**Candidates for a target density of states near the Fermi level among crystals that contain ruthenium**

Sought: a crystal, out of 9 crystals that contain ruthenium, whose density of states near the Fermi level is within 0.03 states/eV per atom of 0.24 states/eV per atom. Method: BLYP. Program: SIESTA. One candidate per run. The calculations used structures previously relaxed with PBEsol. Known mean atomic mass of the candidates:

| candidate | mean atomic mass (u) |
|---|---|
| Ru3Ge (Cu3Au type) | 93.96 |
| Al2CuRu (P4/mmm) | 54.64 |
| Al3CoPtRu (P4mm) | 72.67 |
| AlRu2Mo (P4/mmm) | 81.27 |
| Ni2RuSi6 (P-3m1) | 43.00 |
| CoIr2Ru2 (R3m) | 129.10 |
| Al5Cu3Ru2 (C2/m) | 52.77 |
| TaRhRu2 (P4/mmm) | 121.50 |
| VRuO4 (Cmmm) | 36.00 |

Trend for crystals that contain ruthenium from earlier results: higher mean atomic mass, mostly higher density of states near the Fermi level. The search follows this trend.

1. Run 1: Al5Cu3Ru2, density of states near the Fermi level 0.37 states/eV per atom.
2. The value is above the target. The next candidate, Ni2RuSi6, has a lower mean atomic mass (43.00 u) and gives 0.25 states/eV per atom.

This is within the tolerance of the target, so this crystal is the one sought.